At which biaxial strain in the (001) plane does the mean nearest-neighbour distance of Ga2AsP (P-4m2) reach 2.404 Å, within 0.002 Å? This section answers the question with PET-OMat-S calculations in UPET 0.3.1. You may choose only among -2, -1, 0, +1 and +2 %, since no other settings can be run.

At 0 %, the first run gives a value of 2.422 Å. At this point the value is too high. It is known that stretching a crystal usually moves its atoms apart, so the search moves to -1 %. The result there is 2.412 Å. A straight line through the last two runs reaches the target at about -1.8 %. The nearest available setting is -2 %, which gives 2.403 Å. That is close enough to 2.404 Å, and no further runs are needed.